We determine the pressure at which the change in volume per atom of Li2S (antifluorite) reaches −20.52 % within 0.70 %, using PET-OMAD-S calculations in UPET. Calculations are available only at the following settings: 5, 10, 15 and 20 GPa.

An initial run at 20 GPa gives −24.37 %.
An extreme setting was tried first. Its result was too low, which leaves only the settings on one side of it. Of these, 10 GPa is run next and gives −16.04 %.
From a straight line through the last two runs, the target lies at about 15.4 GPa. The run at 15 GPa, the closest available setting, gives −20.92 %.
This lies within the tolerance, and the search ends.